The task is to identify, among 12 crystals that contain lutetium, a crystal whose band gap equals 3.24 eV within 0.10 eV. Calculations are performed with optB88-vdW in SIESTA for one candidate at a time. Before these calculations, the crystal structures had been relaxed with PBE. For every candidate the mean atomic mass is known in advance, and it is given in the table below.

```
candidate,mean atomic mass (u)
LuAgPF (R3m),83.2
LuAlO3 (P-3m1),50.0
LaLuAl2O6 (P4/mmm),46.4
La2LuAlO6 (P4/mmm),57.6
LaLu2NbO7 (Cmcm),63.1
Lu2PN (P4/mmm),98.7
LaLuO3 (P-3m1),72.4
Lu2Al3Fe (R-3m),81.1
Lu2In3N5 (Immm),76.4
LuCuPF (R3m),72.1
LuAuPF (R3m),105.5
LaLuSc2Al4O12 (C2/m),35.2
```

For crystals that contain lutetium, earlier results indicate that a higher mean atomic mass mostly comes with a smaller band gap, so the next candidate is picked accordingly.

For LuAuPF, with which the search opens, the result is 0.00 eV. This is too low, so the next candidate should have a lower mean atomic mass. We choose LaLu2NbO7, whose mean atomic mass is 63.1 u, and obtain 2.73 eV. The straight line through the last two results hits the target near 55.2 u in mean atomic mass. Of the crystals left, La2LuAlO6 is nearest, with 57.6 u. It comes out at 1.36 eV. Against the expectation, the value for La2LuAlO6 lies further from the target, which shows that the mean atomic mass does not determine the outcome by itself. We proceed with the search. To raise the value toward the target, a crystal with a lower mean atomic mass is chosen next: LaLuSc2Al4O12, at 35.2 u, which gives 3.66 eV. From the last two results on a straight line, the target lies at about 39.3 u in mean atomic mass. The run on LaLuAl2O6 (46.4 u) gives 3.23 eV. This lies within the tolerance around the target of 3.24 eV, so this crystal is the one sought, found after five runs.